The task is to tune the biaxial strain in the (001) plane for Zn3Te2Se (Cmc2_1) until its volume per atom is 27.661 Å³, give or take 0.090 Å³. Each run is a Stillinger-Weber calculation in LAMMPS. Runs are possible only at 0, +1.5, +3 and +4.5 %.

The search begins at 0 %, where the value is 26.475 Å³. The current result is too low. We know that stretching a crystal usually gives it more volume. So we move to +1.5 %. The result there is 26.939 Å³. From the last two runs, a linear estimate gives about +3.8 %. The closest setting we can use is +4.5 %. This gives 27.848 Å³. The runs at +1.5 % and +4.5 % lie on opposite sides of the target. A setting between them, +3 %, gives 27.399 Å³. No setting meets the target. +3 % and +4.5 % are neighbours, and 27.661 Å³ lies between their results. Neither result is within the tolerance. The closest is +4.5 %, with 27.848 Å³. A straight line between the two results reaches 27.661 Å³ at about +3.9 %.

Below are all the runs from above. They appear in the order in which they were made.

| strain (%) | volume per atom (Å³) |
|---|---|
| 0 | 26.475 |
| 1.5 | 26.939 |
| 4.5 | 27.848 |
| 3 | 27.399 |